The question addressed here is which of 16 crystals of space group Cmc2_1 has a minimum direct gap of 2.795 eV, within 0.200 eV. The minimum direct gap is calculated with PBE in VASP, one candidate at a time.

For each candidate, the mean nearest-neighbour distance has been obtained in earlier calculations. These values are as follows.

```
candidate  mean nearest-neighbour distance (Å)
Zn3SO2                                    2.07
Li2SiO3                                   1.74
Na2SiO3                                   1.86
SrMgF4                                    2.07
Sc2ZrHfO7                                 2.03
Sr2YInTe5                                 3.01
Sc2ZrGeO7                                 1.96
CsKTe3                                    3.21
K3SbS4                                    2.69
Cs2Se3                                    2.89
Si5Sn                                     2.40
Zn2CdS3                                   2.39
La2Ti2O7                                  1.98
K2S3                                      2.54
CsAlH4                                    1.89
Ga2InN3                                   2.01
```

The choice is guided by earlier results for crystals of space group Cmc2_1, in which those with a larger mean nearest-neighbour distance mostly have a smaller minimum direct gap. Starting with Zn3SO2, the calculation gives a minimum direct gap of 1.234 eV. The result lies below the target. Moving to a smaller mean nearest-neighbour distance, the next candidate is Li2SiO3, at 1.74 Å, and it gives 5.445 eV. A straight line through the last two results puts the target at a mean nearest-neighbour distance of about 1.95 Å. Sc2ZrGeO7 comes nearest among those left, at 1.96 Å. It gives 1.857 eV. A straight line through the last two results puts the target at a mean nearest-neighbour distance of about 1.90 Å. Of the remaining candidates, CsAlH4 comes nearest (1.89 Å), and it gives 2.835 eV. This identifies the crystal sought, after four runs.